# Searching crystals that contain niobium for a target formation energy

Which of 9 crystals that contain niobium has a formation energy of -0.6924 eV/atom, within 0.1000 eV/atom? To find out, we calculate the formation energy with SevenNet-l3i5 in SevenNet for one candidate after another. The mean nearest-neighbour distance of each candidate is known from earlier calculations and is listed below.

```json
[
  {"candidate": "Nb3Co3Si2Ge (P-6)", "mean nearest-neighbour distance (Å)": 2.451},
  {"candidate": "HfNb2N3 (C2/m)", "mean nearest-neighbour distance (Å)": 2.200},
  {"candidate": "Ba2LaNbO6 (C2/m)", "mean nearest-neighbour distance (Å)": 2.212},
  {"candidate": "Zr3Hf2NbC3N3 (P31m)", "mean nearest-neighbour distance (Å)": 2.282},
  {"candidate": "TaNbW5Mo (R3m)", "mean nearest-neighbour distance (Å)": 2.740},
  {"candidate": "Ba2ZrNbO6 (P4/mmm)", "mean nearest-neighbour distance (Å)": 2.256},
  {"candidate": "ZrHfTaNb2N5 (Imm2)", "mean nearest-neighbour distance (Å)": 2.205},
  {"candidate": "SrNb2C2 (P2/m)", "mean nearest-neighbour distance (Å)": 2.264},
  {"candidate": "Ba3Ti2NbO9 (P-3m1)", "mean nearest-neighbour distance (Å)": 2.199}
]
```

For crystals that contain niobium, earlier results suggest that a larger mean nearest-neighbour distance usually comes with a higher formation energy, and the search follows this. For the first candidate, HfNb2N3, the formation energy comes out as -1.2299 eV/atom. Since the value falls short of the target, Zr3Hf2NbC3N3 was taken next because of its larger mean nearest-neighbour distance of 2.282 Å. The result is -1.2010 eV/atom. Too low. Moving to a larger mean nearest-neighbour distance, the search takes Nb3Co3Si2Ge, at 2.451 Å, which returns -0.5858 eV/atom. No candidate was found. Going by the results collected and the rule used to choose candidates, a crystal that meets the target would have a mean nearest-neighbour distance between 2.282 Å and 2.451 Å. None of the candidates still untried falls there. The best result, -0.5858 eV/atom, belongs to Nb3Co3Si2Ge.